For HfTa3Si4 (Pmm2), the pressure yielding a lattice parameter c of 4.879 Å to within 0.006 Å is sought. PBE calculations with GPAW are used for this purpose. Calculations were restricted to 0, 5, 7.5 and 10 GPa.

An initial run at 0 GPa yields 4.931 Å. The current value was too high. Given that pressure usually shortens the lattice parameters, a run at 5 GPa was carried out, and 4.879 Å was found. This result is within the tolerance, so the search was concluded.